Finding the pressure at which ZrO2 (P2_1/c) reaches a wanted Grüneisen parameter

This search targets a Grüneisen parameter of 0.793 (within 0.020) for ZrO2 (P2_1/c), varying the pressure. All runs use PBEsol in VASP. Runs can be performed at 0, 3, 6 and 12 GPa, but not at any intermediate setting.

Our first run is at 0 GPa and gives 1.067. The first run used an end setting of the range and gave a value that is too high, so only settings on one side remain. We therefore continue with 3 GPa, which gives 0.905. A straight line through the last two runs reaches the target at about 5.1 GPa. The nearest available setting, 6 GPa, gives 0.791. This lies within the tolerance, which completes the search.